**Strain along the line at right angles to a shortest lattice vector under uniaxial stress as a control parameter for the mean nearest-neighbour distance of ZrHfS4 (single layer)**

This section determines which strain along the line at right angles to a shortest lattice vector under uniaxial stress brings the mean nearest-neighbour distance of ZrHfS4 (single layer) to 2.5545 Å within 0.0007 Å, using optB88-vdW in CP2K 2026.2. Calculations are available only at 0, +1, +2 and +3 %.

The first run, at +1 %, gives 2.5492 Å. So far the value is too low. It is known that stretching a crystal usually moves its atoms apart. The next run accordingly used +3 % and obtained 2.5559 Å. Since the results at +1 % and +3 % bracket the target, +2 % is chosen next. The value there is 2.5525 Å. Between +2 % and +3 % no further setting is available, and neither of their results lies within the tolerance of the target value. The target, 2.5545 Å, would be reached at about +2.6 % on a straight line between them. The closest result is that of +3 %, 2.5559 Å.